A target density of 5.307 g/cm³ for GaInSe2 (I222), within 0.010 g/cm³, is approached by varying the biaxial strain in the (001) plane, with each run computed using PET-MAD-S 1.6 in UPET 0.3.1. Only the settings -2, -1, 0, +1 and +2 % were accessible to the calculations.

The search is started at 0 %, where 5.448 g/cm³ is obtained. The current value was too high. Given that stretching a crystal usually lowers its density, a run at +2 % was carried out, and 5.306 g/cm³ was found. This result is within the tolerance, so the search was concluded. Interpolation between the runs places a value of exactly 5.307 g/cm³ at about +1.99 %.